Which pressure gives TlPbI2Cl (P4/mmm) a minimum direct gap of 0.435 eV, within 0.040 eV, is the question here, and calculations with PW91 in GPAW 26.7.0 settle it. Before these calculations, the crystal structures had been relaxed with PBEsol. Only the settings 0, 1.5, 3 and 4.5 GPa enter the calculations, so the answer must come from among them.

We begin at 0 GPa and obtain 1.169 eV. With the first run at the edge of the range and its value too high, every remaining candidate lies on one side. The search turns to 3 GPa and obtains 0.664 eV. The two most recent runs define a straight line that meets the target at about 4.4 GPa. The run at 4.5 GPa, the nearest available setting, gives 0.449 eV. The value now falls within the tolerance, which ends the search after three runs.

The following table collects each run in turn, from first to last.

<table>
<tr><th>pressure (GPa)</th><th>minimum direct gap (eV)</th></tr>
<tr><td>0</td><td>1.169</td></tr>
<tr><td>3</td><td>0.664</td></tr>
<tr><td>4.5</td><td>0.449</td></tr>
</table>